**The biaxial strain in the (11-20) plane needed for a given strain normal to the plane of MgCdSn2O6 (R3)**

The question here is at which biaxial strain in the (11-20) plane the strain normal to the plane of MgCdSn2O6 (R3) reaches -1.69 %, within 0.20 %. Calculations with PBE in the unnamed code answer it. Since the calculations can only be done at -2.4, -1.2, +1.2 and +2.4 %, the question really comes down to which of these settings gets closest.

Starting at -1.2 %, the value is 0.90 %. The current result is too high, and a crystal that is stretched in a plane usually gets thinner across it. Putting those two together, the next setting to try was +1.2 %. It gave -0.90 %.

A straight line through the last two runs reaches the target at about +2.3 %. The nearest setting available is +2.4 %, which gives -1.79 %. That is within the tolerance, so the search stops here.

So you can follow the steps, I have put all the runs in a table in the order they were made.

| strain (%) | normal strain (%) |
|---|---|
| -1.2 | 0.90 |
| 1.2 | -0.90 |
| 2.4 | -1.79 |